Which of the crystals with the rock-salt structure that contain sulfur reaches a target bulk modulus

Among 9 crystals with the rock-salt structure that contain sulfur, we look for a crystal whose bulk modulus equals 38.57 GPa within 4.00 GPa. Each candidate is calculated in turn with SevenNet-0 in SevenNet.

Earlier calculations report the volume per atom of all candidates, and the table below summarises these values.

<table>
<tr><th>candidate</th><th>volume per atom (Å³)</th></tr>
<tr><td>GeS</td><td>20.214</td></tr>
<tr><td>CoS</td><td>12.797</td></tr>
<tr><td>NiS</td><td>13.311</td></tr>
<tr><td>PbS</td><td>27.141</td></tr>
<tr><td>SnS</td><td>25.024</td></tr>
<tr><td>LaS</td><td>25.373</td></tr>
<tr><td>BaS</td><td>33.723</td></tr>
<tr><td>YS</td><td>21.267</td></tr>
<tr><td>SmS</td><td>22.768</td></tr>
</table>

We rely on earlier results for crystals with the rock-salt structure that contain sulfur, in which a larger volume per atom mostly accompanies a lower bulk modulus, to select among the candidates.

1. The search begins with LaS, which yields 81.95 GPa.
2. Being above the target, this points to a crystal with a larger volume per atom, and BaS, at 33.723 Å³, yields 36.63 GPa.

This crystal therefore matches the target of 38.57 GPa, and the search stops after two runs.